Dependence of the mean nearest-neighbour distance of NbWMo2Se8 (Imm2) on biaxial strain in the (010) plane

At what biaxial strain in the (010) plane does the mean nearest-neighbour distance of NbWMo2Se8 (Imm2) come to 2.530 Å, within 0.001 Å? Calculations with PBE+D3(BJ) in VASP 6.6.1 answer this. The computed data cover only the settings -1.5, -0.75, 0, +0.75 and +1.5 %.

Run one, at 0 %, gives 2.538 Å. The value so far is too high. Since stretching a crystal usually moves its atoms apart, the next run uses −0.75 %, which gives 2.534 Å. By a straight line through the two latest runs, the target lies at about −1.50 %, so −1.5 % is next, giving 2.530 Å. The search ends at −1.5 %, where the value of 2.530 Å meets the target.